The question is which of 13 crystals of space group P-3m1 reaches an elastic constant C12 of 20 GPa, to within 1 GPa. Each candidate is calculated in turn using rVV10 in the unnamed code. Earlier calculations give the following values of mean nearest-neighbour distance for the candidates.

```
candidate  mean nearest-neighbour distance (Å)
ZrSn3Se8                                 2.766
TaWS4                                    2.469
CrGa2S4                                  2.349
Ge2Sb2Te5                                3.046
Sc2Ge2S5                                 2.629
Ga2CoS4                                  2.312
Sc2Ge2Se5                                2.756
Zn2Al2Se5                                2.482
TaNb3S8                                  2.499
CdGe2Cl6                                 2.706
Sc2Ge2Te5                                2.957
SnPb2I6                                  3.265
Hf3NbS8                                  2.536
```

For crystals of space group P-3m1, earlier results show that a larger mean nearest-neighbour distance mostly goes with a lower elastic constant C12, and the choice of candidates followed this trend.

For the first candidate, Ga2CoS4, the result is 42 GPa.

The result is above the target, so we choose a crystal with a larger mean nearest-neighbour distance, namely Sc2Ge2Se5 (2.756 Å). It gives 27 GPa.

A straight line through the last two results suggests a mean nearest-neighbour distance near 2.963 Å. Of those remaining, Sc2Ge2Te5 (2.957 Å) is closest, and it gives 20 GPa.

The search stopped here, since this crystal gives the required value within the tolerance.